**Finding the biaxial strain in the (0001) plane that gives GeSeS (P3m1) the wanted mean nearest-neighbour distance**

Goal: find the biaxial strain in the (0001) plane at which the mean nearest-neighbour distance of GeSeS (P3m1) is 2.4488 Å, give or take 0.0010 Å. The calculations are done with SevenNet-l3i5+D3(BJ) in SevenNet. Runs can only be done at the following settings: -2.4, -1.6, -0.8 and 0 %.

At 0 %, the first calculation gives 2.4733 Å.

The value so far is too high. Since stretching a crystal usually moves its atoms apart, the next setting to try is −0.8 %, and it gives 2.4653 Å.

The last two runs, joined by a straight line, point to about −2.45 %. So we take −2.4 %, the closest available setting, which gives 2.4494 Å.

That lands within the tolerance, so we are done after three runs.